# Screening crystals of space group Cm for a required minimum optical phonon frequency

Target: a minimum optical phonon frequency of 21.2 cm⁻¹, within 4.0 cm⁻¹. Candidates: 11 crystals of space group Cm. Method: PET-OMat-S in UPET 0.3.1, one crystal per run.

For each candidate we already have the bulk modulus from previous calculations, as listed here:

```
candidate	bulk modulus (GPa)
GaInS3	23
TaNb2P3	191
Ni7PtSi8	166
Na5Sb5P6H2	21
Hg2SeS	45
Ta4Nb2N3	271
Al4Ga4SbN7	111
VW3Si7Ge	196
NbPdW2Si5	184
CdPbSeS	23
In6PN5	103
```

For crystals of space group Cm, previous results indicate that the minimum optical phonon frequency mostly rises with the bulk modulus: a higher bulk modulus tends to mean a higher minimum optical phonon frequency. The choice of candidate follows this trend. Run 1: Ta4Nb2N3, giving 109.6 cm⁻¹. To bring the value down toward the target, we try a lower bulk modulus. Hg2SeS, at 45 GPa, gives 21.6 cm⁻¹. This crystal meets the target of 21.2 cm⁻¹ within the tolerance, so it is the one we were looking for, found after two runs.